### Computational screening of crystals that contain aluminium by formation energy

The aim is a formation energy of -0.6928 eV/atom (within 0.1000 eV/atom) among 10 crystals that contain aluminium. OFR2 calculations in VASP 6.6.1 treat one candidate at a time. Previously calculated values of the mean nearest-neighbour distance for all candidates are collected in the table that follows.

| candidate | structure | mean nearest-neighbour distance (Å) |
|---|---|---|
| Ba2ScAl3O8 | P3 | 1.9194 |
| Al3BP2N2 | P-4m2 | 1.9593 |
| Zr2TiAl | P4/mmm | 2.9974 |
| Al4Sb3As | Pm-3m | 2.8003 |
| Al4SbAs3 | Pm-3m | 2.6915 |
| Ta2Al3 | I4/mmm | 2.8025 |
| Al3SbAs2 | Cmcm | 2.6169 |
| Ba2TaAlO6 | Fm-3m | 2.1383 |
| Hf2Al3Pd | R-3m | 2.7189 |
| Nb2Al3Pt | P6_3/mmc | 2.6141 |

Earlier results for crystals that contain aluminium indicate that those with a larger mean nearest-neighbour distance mostly have a higher formation energy, which is used to guide the search.

1. The first candidate, Ba2ScAl3O8, gives a formation energy of -3.1193 eV/atom.
2. Since the value is too low, Al4SbAs3 is tried next, having a larger mean nearest-neighbour distance of 2.6915 Å. It yields -0.1372 eV/atom.
3. Next comes Nb2Al3Pt, whose mean nearest-neighbour distance of 2.6141 Å is closest to the linear estimate of 2.5476 Å. Its result is -0.7131 eV/atom.

Nb2Al3Pt meets the target with -0.7131 eV/atom, after three runs.